At which strain along [100] under uniaxial stress does the volume per atom of La2TiO5 (Pnma) reach 15.222 Å³, within 0.006 Å³? I answer this question with PBEsol calculations in Quantum ESPRESSO 7.5. I can only run the calculation at the following settings: 0, +0.8, +1.6 and +2.4 %.

The first run, at 0 %, gives 15.181 Å³. My result is too low at this point. Since stretching a crystal usually gives it more volume, the next setting should be +1.6 %. It gives 15.260 Å³. If I draw a straight line through the last two results, it meets the target near +0.83 %. I run the closest available setting, +0.8 %, and obtain 15.220 Å³. This is within the tolerance, so the search ends here.